The aim is to find the strain along [110] under uniaxial stress that brings the uniaxial stress of TaSiGe (I4mm) to 5.9 GPa, with a tolerance of 0.6 GPa. Runs were done with PET-OMat-S in UPET. The available settings are limited to -2, -1, +1 and +2 %.

The initial run was done at -1 % and yields -3.1 GPa. The value so far is too low. Since more stretching needs more tensile stress, the next run uses +2 %, which gives 6.1 GPa. That lies within the tolerance, and no further runs were needed. If the runs are interpolated, exactly 5.9 GPa corresponds to about +1.93 %.